We ask at which biaxial strain in the (001) plane the minimum direct gap of ZrO2 (Pca2_1) reaches 4.116 eV, within 0.006 eV, and answer this with calculations using TPSS in VASP. Before these calculations, the crystal structures had been relaxed with PBEsol. Runs are available at -1.5, -1, -0.5 and 0 % and at no other settings.

We begin at 0 % and obtain 4.160 eV. With the first run at the edge of the range and its value too high, every remaining candidate lies on one side. The search turns to -1 % and obtains 4.105 eV. Since the runs at -1 % and 0 % bracket the target, we try -0.5 %, which lies between them, and obtain 4.135 eV. Between the adjacent settings -1 % and -0.5 %, the result passes through 4.116 eV, but neither setting comes within the tolerance. Of the two, -1 % lies closer, giving 4.105 eV. Interpolating linearly, the target corresponds to roughly -0.82 %.